Aim of these runs: find the biaxial strain in the (0001) plane at which the minimum direct gap of Y2Sc2Al3N7 (R-3m) comes to 1.44 eV within 0.01 eV. Method: PBE, program: Quantum ESPRESSO. Runs are possible at 0, +1.2, +2.4 and +3.6 % only, so I have to work with those points.

First run at 0 %: 1.30 eV. Result of the first run too low, and that run used the extreme setting at its end of the range. So I can only move one way. +1.2 % gives 1.36 eV. Taking the last two points as a straight line puts the target at roughly +2.8 %, so I go to +2.4 %, the nearest setting. It gives 1.40 eV. Drawing a straight line through the last two results, I expect the target near +3.6 %. I run the closest setting, +3.6 %, and get 1.43 eV. The result matches the target of 1.44 eV closely enough, so I end the search.